**Pressure as a control on the band gap of YSc2GaN4 (Cm)**

Our target is a band gap of 0.50 eV for YSc2GaN4 (Cm), within 0.01 eV. We vary the pressure and calculate each setting with PBE in CP2K. The calculations start from crystal structures that PBEsol has already relaxed. Here the calculation accepts only a few settings, namely 0, 4, 8, 12 and 16 GPa.

The first run, at 0 GPa, gives 0.64 eV.

Our first choice is the setting at one end of the range, and the result is too high. Only one side is left to search. We continue with 8 GPa, which gives 0.57 eV.

If we draw a straight line through the last two results, it hits the target near 16.0 GPa. At 16 GPa, the nearest setting, we obtain 0.50 eV.

This is within the tolerance, so the search stops here.

All runs from the steps above appear below, listed in the order we made them.

| pressure (GPa) | band gap (eV) |
|---|---|
| 0 | 0.64 |
| 8 | 0.57 |
| 16 | 0.50 |